The goal is a crystal with an elastic constant C33 of 46.46 GPa. A deviation of up to 6.00 GPa is accepted. There are 14 crystals of space group R3m to choose from. We calculate them one by one with PBE in VASP 6.6.1.

The following table lists the mean nearest-neighbour distance of the candidates. All values come from earlier calculations.

\begin{tabular}{lr}
\hline
candidate & mean nearest-neighbour distance (Å) \\
\hline
Mg2Zn2HgTe5 & 2.745 \\
Zn4CdSeS4 & 2.395 \\
Si3Ge & 2.380 \\
KScPBr & 2.851 \\
In4AsP2N & 2.450 \\
BaTiO3 & 2.058 \\
AlIn4As4P & 2.588 \\
MgGeN2 & 1.892 \\
RbScPBr & 2.890 \\
Zn4Te3Se & 2.601 \\
Al2GaInP4 & 2.399 \\
BaYbPBr & 3.038 \\
CsScPBr & 2.925 \\
MgHg4S5 & 2.557 \\
\hline
\end{tabular}

Earlier results for crystals of space group R3m show that those with a larger mean nearest-neighbour distance mostly have a lower elastic constant C33. This guides the choice of candidate.

First comes Al2GaInP4. Its result is 150.90 GPa. This lies above the target. We therefore try RbScPBr, whose mean nearest-neighbour distance is larger, at 2.890 Å. Its result is 61.05 GPa. From the last two results, a linear estimate gives a mean nearest-neighbour distance of about 2.970 Å. Among the remaining crystals, CsScPBr is nearest, at 2.925 Å. The calculation gives 63.20 GPa. The result for CsScPBr moved away from the target. This goes against the rule of thumb. So the mean nearest-neighbour distance is not all that counts. The search goes on. Since the result is too high, BaYbPBr comes next. Its mean nearest-neighbour distance of 3.038 Å is larger. The calculation gives 47.94 GPa. This is the crystal that was looked for. The search took four runs.